Problem: at which pressure does the density of CuGeO2 (P4/nmm) reach 5.21 g/cm³, within 0.03 g/cm³? Calculations with r2SCAN in the unnamed plane-wave code answer this. At settings other than 0, 2.5, 5 and 7.5 GPa, no runs are possible.

A first calculation at 0 GPa yields 4.98 g/cm³. Next step: 2.5 GPa, chosen because the value is too low and pressure raises the density. This run gives 5.15 g/cm³. The last step went the right way but not far enough, so the next run is at 7.5 GPa, further on. It gives 5.39 g/cm³. Since the target falls between the values at 2.5 GPa and 7.5 GPa, 5 GPa is tried, giving 5.28 g/cm³. Between the neighbouring settings 2.5 GPa and 5 GPa the result passes the target of 5.21 g/cm³, yet both miss the tolerance. So the search ends without a match. 2.5 GPa comes closest with 5.15 g/cm³, and a straight line between the two points gives about 3.7 GPa for the target.

All runs described above are listed below in the order in which they were made.

```
pressure (GPa)  density (g/cm³)
0                          4.98
2.5                        5.15
7.5                        5.39
5                          5.28
```